This search went through 13 films that contain tin to find one with a minimum direct gap of 1.39 eV, within 0.09 eV, with the minimum direct gap obtained for each candidate in turn from PBE calculations in VASP.

For each candidate, the mean nearest-neighbour distance was available from previous calculations. These values are listed here.

```
candidate        crystal structure    film  mean nearest-neighbour distance (Å)
CdSnO3(001)                   C2/m  21.6 Å                               2.0830
SnSiO4(100)                   P2_1   4.6 Å                               1.6980
SnO2(110)                    I-42d  10.3 Å                               1.9898
SnPb4Se5(11-20)               R-3m   4.4 Å                               2.8321
Sn2SbCl(11-20)                R-3m   4.5 Å                               2.8277
CdSn2Te3(10-10)              P-3m1  11.6 Å                               2.9786
Li2SnN2(10-11)               P-3m1  10.1 Å                               2.1070
TiSnPb2O6(010)                Amm2  12.0 Å                               2.0338
MgSnO3(0001)                   R-3   4.8 Å                               1.9518
PbSnS2(10-10)                 R-3m   6.0 Å                               2.6571
Mg2Sn(111)            antifluorite  15.7 Å                               2.9041
BaSnS2(010)                 P2_1/c   6.2 Å                               2.7037
ZrSnSe4(110)                  Imma  10.9 Å                               2.6132
```

We used a trend seen in earlier results for films that contain tin: a larger mean nearest-neighbour distance mostly went with a smaller minimum direct gap.

1. We started with SnO2(110), which gave 1.71 eV.
2. Because the last result was too high, Li2SnN2(10-11), with a larger mean nearest-neighbour distance of 2.1070 Å, was calculated next and gave 1.47 eV.

This was the crystal we had been looking for, and the search ended there.